At which volume per atom does the pressure of Y (bcc) reach 1.3 GPa, within 0.3 GPa? This section answers the question with revPBE calculations in VASP. The set of allowed settings is limited to 31.364, 32.728, 35.455, 36.819 and 38.183 Å³.

The first run, at 31.364 Å³, gives 3.3 GPa. To correct a value that is too high, we use the fact that a smaller volume means a higher pressure. This leads to 32.728 Å³, and the run gives 1.5 GPa. This is within the tolerance, so the search ends after two runs.